The question is at which strain along [110] under uniaxial stress the volume per atom of NaF (rock salt) reaches 13.01 Å³, within 0.01 Å³. Calculations with PBE in GPAW provide the answer. Calculations are available only at -2, -1, 0, +1 and +2 %, so the search is confined to these settings.

The value obtained at 0 %, the starting point, is 12.94 Å³. It is known that stretching a crystal usually gives it more volume. As the result so far was too low, the search continued with +1 %, yielding 13.00 Å³. The result of 13.00 Å³ at +1 % lies within the tolerance, and the search ends after two runs.